Finding a crystal with a wanted minimum direct gap among crystals that contain silicon

This search goes through 10 crystals that contain silicon to find one with a minimum direct gap of 4.7 eV, within 0.2 eV. The minimum direct gap is calculated with PBEsol in VASP, one candidate at a time. Since the formation energy of each candidate was calculated earlier, we can list it right away:

```
candidate,structure,formation energy (eV/atom)
Si5SnC6,R3,-0.051
Zr2SiGeO8,Cmm2,-2.777
Cd4SiS6,Cc,-0.646
LuSiO,R-3m,-2.207
HfSi3Ge2N8,C2,-0.833
ZnCdCu4Si2Se8,Pm,-0.372
ZrHfSi2O8,Amm2,-2.770
HfSiO4,P2,-3.101
Sr3TaAl3Si2O14,P321,-3.141
Si2Ge2Sn,Cm,0.067
```

Earlier results for crystals that contain silicon show that those with a higher formation energy mostly have a smaller minimum direct gap. We can use this to guide the choice.

To start, we calculate ZnCdCu4Si2Se8 and obtain 0.4 eV. Because the result is too low, we choose Sr3TaAl3Si2O14, whose formation energy of -3.141 eV/atom is lower. Its result is 4.7 eV. That value is close enough to the target of 4.7 eV, and this crystal is the one the search was after. It took two runs.